Calculations with MS2 in GPAW show at which biaxial strain in the (110) plane the band gap of ZrGeO4 (I-4m2) comes to 3.31 eV, within 0.02 eV. All structures were first relaxed with r2SCAN. The calculations here used those structures. The calculations can be done at -1.5, 0, +1.5 and +3 % only.

We start at +1.5 %. The result is 3.24 eV. This lies below the target. To learn which way to go, a second run follows at 0 %. It yields 3.32 eV. The result lies within the tolerance. No further runs are needed.